Zr2TiSe5S (Cm): dependence of the lattice parameter b on pressure

Target: a lattice parameter b of 3.655 Å (tolerance 0.003 Å) for Zr2TiSe5S (Cm), adjusted through the pressure. Method: r2SCAN+D3(BJ), VASP. Calculations are available only at 0, 1, 2 and 4 GPa.

The initial calculation at 0 GPa yields 3.691 Å. The result is too high. The side of the next step is fixed by the fact that pressure usually shortens the lattice parameters, and the run at 1 GPa gave 3.673 Å. A linear estimate based on the last two runs gives about 2.0 GPa. Of the available settings, 2 GPa is closest. It yields 3.656 Å. The deviation from the target of 3.655 Å is within the tolerance, and the search ends after three runs.

Table of all runs, in order of execution:

| pressure (GPa) | b (Å) |
|---|---|
| 0 | 3.691 |
| 1 | 3.673 |
| 2 | 3.656 |